Among 11 crystals that contain potassium, the search is for a crystal with an effective electron mass of 0.143 mₑ, within 0.020 mₑ, and the candidates are taken one by one and calculated with WC using SIESTA 5.4.2.

As a starting point, the table below collects the band gap of each candidate, as obtained in earlier calculations.

| candidate | structure | band gap (eV) |
|---|---|---|
| KNbO3 | R3m | 1.84 |
| K2Te | antifluorite | 2.32 |
| K3I2Br | P-3m1 | 3.97 |
| K2BaGeO4 | I-4 | 2.92 |
| KClO3 | R3m | 4.51 |
| K2Li2TeS | Imma | 2.67 |
| KNaGa2O4 | P-1 | 2.90 |
| KLiCu2Te2 | P-3m1 | 1.02 |
| KTlO | C2/m | 1.09 |
| CsKHfF6 | P3m1 | 7.45 |
| KNa2Cl3 | Immm | 4.98 |

Previous results for crystals that contain potassium suggest a common trend: where the band gap is larger, the effective electron mass is mostly larger as well, and the search draws on this.

1. The first candidate is KClO3, and its effective electron mass is calculated to be 1.072 mₑ.
2. With the value too high, the next choice is KTlO, which has a smaller band gap of 1.09 eV and gives 0.378 mₑ.
3. The result lies above the target, so the next candidate should have a smaller band gap. This is KLiCu2Te2, whose band gap is 1.02 eV, and it yields 0.130 mₑ.

It follows that this is the crystal being looked for, found after three runs.